Looking through crystals of the Cu3Au type that contain iron for a given bulk modulus

We look for a bulk modulus of 148 GPa, to within 2 GPa, among 8 crystals of the Cu3Au type that contain iron, calculating the candidates one by one with PBE in VASP. Earlier calculations provide the formation energy of every candidate. We collect them in the following table.

```
candidate  formation energy (eV/atom)
FeNi3                           −0.09
GaFe3                           −0.13
Fe3Pd                            0.07
FeCo3                            0.01
FePd3                           −0.10
InFe3                            0.16
FePt3                           −0.20
Fe3Pt                           −0.07
```

To choose the next candidate, we rely on a trend seen in earlier results for crystals of the Cu3Au type that contain iron: a higher formation energy mostly comes with a lower bulk modulus.

The first candidate is FeCo3, and its bulk modulus comes out as 201 GPa. Too high, so we move to a higher formation energy and try InFe3 (0.16 eV/atom). Its result is 148 GPa. So this is the crystal in question, and no further candidates need to be checked.